Finding the biaxial strain in the (110) plane that gives Cd2SO (P4/mmm) a chosen mean nearest-neighbour distance

At which biaxial strain in the (110) plane does the mean nearest-neighbour distance of Cd2SO (P4/mmm) reach 2.559 Å, within 0.002 Å? Calculations with PBE in SIESTA answer this. Only the settings -1, -0.5, 0, +0.5 and +1 % are available for runs.

The result of the first run, at 0 %, is 2.552 Å. It is known that stretching a crystal usually moves its atoms apart. As the value obtained so far is too low, the search moves to +1 %, and the result there is 2.577 Å.

A linear estimate from the last two results places the target near +0.28 %, so the next run is at +0.5 %, the closest setting. It gives 2.564 Å. The search ends without a match. The target, 2.559 Å, lies between the results of the neighbouring settings 0 % and +0.5 %, and both miss it by more than the tolerance. The nearest is +0.5 % at 2.564 Å, and linear interpolation places the target near +0.29 %.